For TaFeSe2O2 (P2/m), the strain along [001] under uniaxial stress is sought at which the transverse strain equals 0.282 % to within 0.050 %. The calculations employ PBEsol and were run in VASP 6.6.1. The runs are restricted to -1.5, -0.75, +0.75 and +1.5 %, and no other settings are available.

The initial run was made at −1.5 % and produced 0.534 %.

Because a crystal that is stretched in one direction usually shrinks across it, a value that is too high indicates which side of the range to pursue. The run at −0.75 % was chosen on that basis and yields 0.271 %. This lies within the tolerance of the target, and the search is concluded after two runs.